## Screening tungsten-doped crystals that contain vanadium for a target change in volume per atom

Among 14 tungsten-doped crystals that contain vanadium, which one has a change in volume per atom of -0.620 % to within 0.100 %? I find out by calculating candidates one by one with PBEsol, in VASP.

The distance to the site's neighbours of each candidate is known from earlier calculations and is listed below.

<table>
<tr><th>candidate</th><th>crystal structure</th><th>defect</th><th>mean distance to neighbours (Å)</th></tr>
<tr><td>TaVO5</td><td>Pnma</td><td>W-doped, cell of 28 atoms</td><td>1.778</td></tr>
<tr><td>VMoB4</td><td>Pmmm</td><td>W-doped, cell of 24 atoms</td><td>2.366</td></tr>
<tr><td>HfTi2VO8</td><td>Pm</td><td>W-doped, cell of 24 atoms</td><td>1.905</td></tr>
<tr><td>LaVO4</td><td>P2_1/c</td><td>W-doped, cell of 24 atoms</td><td>1.830</td></tr>
<tr><td>TaVC2</td><td>I4_1/amd</td><td>W-doped, cell of 32 atoms</td><td>2.149</td></tr>
<tr><td>VFeN2</td><td>P-4m2</td><td>W-doped, cell of 32 atoms</td><td>1.950</td></tr>
<tr><td>VAlC2</td><td>P3m1</td><td>W-doped, +2% biaxial strain in the (0001) plane, cell of 32 atoms</td><td>2.040</td></tr>
<tr><td>TaV2</td><td>cubic Laves</td><td>W-doped, cell of 24 atoms</td><td>2.936</td></tr>
<tr><td>VCoSb</td><td>half-Heusler</td><td>W-doped, cell of 24 atoms</td><td>2.425</td></tr>
<tr><td>VGaC2</td><td>R3m</td><td>W-doped, cell of 28 atoms</td><td>1.973</td></tr>
<tr><td>TiVSi4</td><td>P2_1/m</td><td>W-doped, cell of 24 atoms</td><td>2.649</td></tr>
<tr><td>VRh</td><td>P4/mmm</td><td>W-doped, cell of 32 atoms</td><td>2.677</td></tr>
<tr><td>LiV2O5</td><td>Pnma</td><td>W-doped, cell of 32 atoms</td><td>1.819</td></tr>
<tr><td>VO2</td><td>P4_2/mnm</td><td>W-doped, cell of 24 atoms</td><td>1.928</td></tr>
</table>

The choice is guided by a trend seen earlier for tungsten-doped crystals that contain vanadium. Where the distance to the site's neighbours is larger, the change in volume per atom is mostly smaller.

1. W-doped VFeN2 comes first and gives 1.095 %.
2. The value exceeds the target. Next comes W-doped TiVSi4, with a larger distance to the site's neighbours of 2.649 Å, and it gives 0.960 %.
3. Too high. I therefore pick W-doped TaV2, whose distance to the site's neighbours is larger at 2.936 Å, and obtain -0.681 %.

This crystal meets the target of -0.620 %, so the search ends here.